The aim was a lattice parameter c of 9.9119 Å for Sc2BeP2S (P-6m2), to within 0.0050 Å, by adjusting the pressure. The calculations used r2SCAN in VASP. The available settings are limited to 0, 1.5, 3 and 6 GPa, so the answer has to be taken from among these.

At 3 GPa, the calculation gives 9.8566 Å. At this point the result is too low. It is known that pressure usually shortens the lattice parameters, so the search moves to 1.5 GPa. This gives 9.8823 Å. Drawing a straight line through the two most recent points puts the target near -0.2 GPa, so the next run is at 0 GPa, the closest setting available, and it yields 9.9116 Å. This lies within the tolerance, so the search ends here.

For reference, the table below lists all runs described above, in the order in which they were made.

| pressure (GPa) | c (Å) |
|---|---|
| 3 | 9.8566 |
| 1.5 | 9.8823 |
| 0 | 9.9116 |